Sought is a crystal among 10 crystals of space group Pm whose minimum direct gap is 3.03 eV (within 0.10 eV). Candidates are calculated one after the other with G0W0@PBEsol, using VASP. All structures had been relaxed beforehand, with PBEsol.

The table below gives the known mean atomic mass of every candidate.

```
candidate    mean atomic mass (u)
ScAl2GaN4                      28
AlGa2InAs4                     73
AlGa2InSb4                     96
Al2Ga4SbAs5                    69
Al2GaInSe6                     71
YSc2AlN4                       33
Sn4TeSeS2                      93
Ga4SeS3                        57
Na2TeH2O                       32
HgSiH2O4                       37
```

Among crystals of space group Pm, a higher mean atomic mass has mostly been found together with a smaller minimum direct gap in earlier results. The choice of the next candidate was guided by this. The search is started with AlGa2InSb4. Its minimum direct gap is found to be 0.78 eV. The value lies below the target, and a candidate with a lower mean atomic mass is taken: Ga4SeS3 (57 u), which gives 2.80 eV. Too low a value is found, so the search moves to a lower mean atomic mass. For HgSiH2O4, with 37 u, 2.54 eV is obtained. Against the rule of thumb, HgSiH2O4 led further from the target, which shows that more than the mean atomic mass matters. The search is continued nonetheless. With the result below the target, ScAl2GaN4 is calculated next, as its mean atomic mass of 28 u is lower. This yields 4.46 eV. Following a straight line through the last two results, a mean atomic mass of about 35 u should fit. YSc2AlN4, with 33 u, is the nearest remaining and gives 2.99 eV. Since the result lies within the tolerance of the target, the search among the crystals is ended here, after five runs.